Among 15 crystals of three elements, one with a density of 7.94 g/cm³, within 0.20 g/cm³, is sought. Calculations use PET-OMat-S in UPET 0.3.1, for one candidate at a time.

The known mean atomic mass of the candidates is as follows.

| candidate | structure | mean atomic mass (u) |
|---|---|---|
| KNbH3 | cubic perovskite | 27.01 |
| HfNiSi2 | Pmm2 | 73.34 |
| CoCuSb4 | Fdd2 | 101.59 |
| Zn5CdS6 | P31m | 52.64 |
| CsLaSi4 | C222_1 | 64.03 |
| Be6TeSe5 | Cm | 48.04 |
| V3Ni4Si | Pm | 51.96 |
| HgPt2Se3 | P-3m1 | 137.94 |
| Nb4VN5 | C2/m | 49.26 |
| InAgSn | P3m1 | 113.80 |
| SiGe2C3 | P3m1 | 34.90 |
| Li5MgP | P4/mmm | 12.85 |
| Ti2SiC | Pmmn | 33.96 |
| RbClO4 | F-43m | 30.82 |
| Na2MnO3 | C2/m | 24.82 |

In earlier results for crystals of three elements, the mean atomic mass and the density mostly rise together. A higher mean atomic mass thus points to a higher density. This guides the choice. Zn5CdS6 is calculated first. It gives 4.14 g/cm³. Too low. The next candidate should have a higher mean atomic mass. CoCuSb4, at 101.59 u, gives 7.63 g/cm³. The last two results define a straight line. It meets the target at a mean atomic mass of about 105.94 u. InAgSn, at 113.80 u, is nearest among those left. It yields 7.84 g/cm³. The crystal matches the target within the tolerance. The search ends.